The target is an electron affinity of 4.5 eV, within 0.1 eV. The candidates are 10 films that contain carbon. They are calculated one after the other with PBEsol in VASP 6.6.1.

The band gap of every candidate has been calculated before. These values appear in the table.

\begin{tabular}{lrrr}
\hline
candidate & crystal structure & film & band gap (eV) \\
\hline
PbCO3(010) & Pnma & 10.3 Å & 3.4 \\
In2CS(11-20) & P3m1 & 7.6 Å & 0.5 \\
CaMgC2N4(010) & C2/m & 6.9 Å & 3.3 \\
SnGeSiC(11-20) & R3m & 3.7 Å & 0.8 \\
BC2N(110) & P222\_1 & 12.8 Å & 0.3 \\
BaMgC2O6(11-20) & R-3m & 5.0 Å & 4.1 \\
GeSiC2(11-20) & R3m & 7.9 Å, H-capped & 2.1 \\
Si3GeC2(100) & Imm2 & 8.0 Å & 0.2 \\
ScAlTeC(11-20) & R3m & 11.4 Å & 0.5 \\
CsCNO(100) & Pnma & 11.7 Å & 4.4 \\
\hline
\end{tabular}

Earlier results for films that contain carbon show that a larger band gap mostly goes with a smaller electron affinity. This guides the choice among these candidates. The search begins with Si3GeC2(100). The result is 5.0 eV. Above target. We move to a larger band gap and calculate SnGeSiC(11-20), at 0.8 eV. This gives 4.1 eV. Below target. We move to a smaller band gap and calculate BC2N(110), at 0.3 eV. This gives 5.3 eV. The result is above the target, so we pick a crystal with a larger band gap. This is In2CS(11-20), with 0.5 eV. It yields 4.5 eV. This crystal meets the target. No further candidates are needed.